La2CoO4 (I4/mmm): choosing the biaxial strain in the (110) plane to reach a target volume per atom

The target is a volume per atom of 13.256 Å³ for La2CoO4 (I4/mmm), with a tolerance of 0.030 Å³. We vary the biaxial strain in the (110) plane and calculate each setting with PBE in VASP 6.6.1. For this question the available settings are -2, -1, 0, +1 and +2 %. Intermediate values cannot be run.

We start at 0 % and obtain 13.397 Å³.

The result so far is too high, and stretching a crystal usually gives it more volume. On that basis the search continues with -1 %, which returns 13.274 Å³.

This meets the target of 13.256 Å³ within the tolerance, so no further runs are needed.